The question here is which of 13 crystals of three elements has an effective electron mass of 0.13 mₑ, within 0.03 mₑ, where the effective electron mass is calculated with PBE in VASP 6.6.1 one candidate at a time. From previous calculations we already know the band gap of each candidate. These values are listed here.

```
candidate         structure  band gap (eV)
Si3Sb4O12             I-43d          3.960
Zn5CdO6                Pmm2          0.357
HfPbO3     cubic perovskite          2.415
NaReS4             I4_1/amd          0.436
SrTiO3             P6_3/mmc          1.792
LiAgF2               Pmn2_1          1.240
HfTeO5                 Pnma          1.411
HgPbSe2                P3m1          0.303
Ag3Br2Cl              P-3m1          0.727
SiSn3O8                P2/m          1.082
Hf3GeO8                Pmm2          1.957
Hf2N2O               Cmc2_1          3.322
In2HgS4               P-42m          1.054
```

Since earlier results for crystals of three elements show that those with a larger band gap mostly have a larger effective electron mass, we let the band gap guide which candidate comes next. The search begins with Hf2N2O, at 0.86 mₑ. That is too high, so a crystal with a smaller band gap is next: SiSn3O8, whose band gap is 1.082 eV. It gives 0.21 mₑ. A straight line through the last two results puts the target at a band gap of about 0.806 eV. Of the remaining candidates, Ag3Br2Cl comes nearest with 0.727 eV, and it gives 0.22 mₑ. Contrary to the rule of thumb, Ag3Br2Cl takes us further from the target, which shows that the band gap alone does not decide the outcome. We carry on from here. Because the result is too high, we choose NaReS4 next, whose band gap of 0.436 eV is smaller. Its value is 0.69 mₑ. The result for NaReS4 moved away from the target, against the rule of thumb, so the band gap is clearly not all that counts. The search continues. Because the result is too high, we choose HgPbSe2 next, whose band gap of 0.303 eV is smaller. Its value is 0.12 mₑ. Since the result agrees with the target value, 0.13 mₑ, within the tolerance, this is the crystal we wanted.